Our target is a transverse strain of -0.784 % for Ta3VN4O4 (Cm), within 0.090 %. We vary the strain along [010] under uniaxial stress and calculate each setting with RPBE in SIESTA. The answer has to come from a fixed set of settings, because runs are possible only at -3, -1.5, +1.5 and +3 %.

Our first setting is +1.5 %. It gives -0.421 %. The last value is too high, and a crystal that is stretched in one direction usually shrinks across it. So we step to +3 %, where the calculation returns -0.818 %. We are now within the tolerance, so no further run is needed. The search takes two runs in total.